Using Stillinger-Weber in LAMMPS, we search for the share of Cd replaced by Zn at which the mean nearest-neighbour distance of Cd5Se2S3 (Cm) equals 2.545 Å, give or take 0.008 Å. Calculations are available only at 0, 40, 60, 80 and 100 %, so the answer has to be one of these settings.

At 40 %, the starting point, the result is 2.435 Å. Too low so far. Since one run alone does not show which way to go, a second one follows at 60 %, yielding 2.412 Å.

That moved us away from the target, so we go to the other side, to 0 %, and obtain 2.545 Å. That is close enough to 2.545 Å, and the search stops after three runs.